The task is to find the strain along [001] under uniaxial stress at which AlGa2SbAs2 (Cm) has a minimum direct gap of 0.385 eV, within 0.005 eV. The calculations use PBE+D3 in CP2K 2026.2. The geometries come from an earlier relaxation with PBE. The available settings are limited to -2.25, -1.5, -0.75 and 0 %.

The search starts at 0 %. The result is 0.315 eV. At the extreme setting of the first run, the value is too low. This leaves settings on one side only. The search moves to -0.75 %. It gives 0.353 eV. Joined by a straight line, the last two runs reach the target at about -1.38 %. So the next run is at -1.5 %, the nearest setting available. It gives 0.388 eV. This matches the target of 0.385 eV within the tolerance. The search stops here.